Here it is shown how one of 10 crystals of four elements can be found with a formation energy within 0.0900 eV/atom of -0.4856 eV/atom. Each calculation is made with SevenNet-0 in SevenNet 0.13.0 and covers a single candidate.

Before the search is started, the known values of volume per atom for the candidates are listed, taken from earlier calculations.

| candidate | structure | volume per atom (Å³) |
|---|---|---|
| SrCaRu2O6 | I-42m | 12.180 |
| HfTi2N2O | I4mm | 10.421 |
| Ba4HfSn3O12 | Im-3m | 14.719 |
| YScAl2O6 | R3 | 10.309 |
| ScBiSeO2 | Cmcm | 17.181 |
| AlGa2SbP2 | P3m1 | 23.208 |
| Ni4Pt2Si5Ge | Pm | 13.079 |
| ZrTi2GeO8 | P-1 | 11.107 |
| Al3CoNi3Pt | Pm | 12.201 |
| ZnCdTeSe | I-4m2 | 29.676 |

The choice of candidates can be guided by earlier results for crystals of four elements. In those, the formation energy was mostly higher when the volume per atom was larger.

The search is started with Ba4HfSn3O12. Its formation energy comes out as -2.5400 eV/atom. This result is too low, so a crystal with a larger volume per atom is chosen next: ZnCdTeSe, whose volume per atom is 29.676 Å³. It gives -0.5584 eV/atom. The target, -0.4856 eV/atom, is met within the tolerance, so the search ends with this crystal after two runs.